**Finding the biaxial strain in the (0001) plane that gives CdHgSeS (R3m) a desired volume per atom**

The question here is at which biaxial strain in the (0001) plane the volume per atom of CdHgSeS (R3m) reaches 25.86 Å³, within 0.08 Å³. Calculations with Stillinger-Weber in LAMMPS are used to answer it. Calculations are available only at the following settings: -4.5, -3, -1.5 and 0 %.

The first run, at -3 %, gives 25.36 Å³. With the result too low, we can rely on a simple physical fact: stretching a crystal usually gives it more volume. The setting that this suggests next is -1.5 %, and it gives 25.86 Å³. This is within the tolerance, so the search ends here after two runs.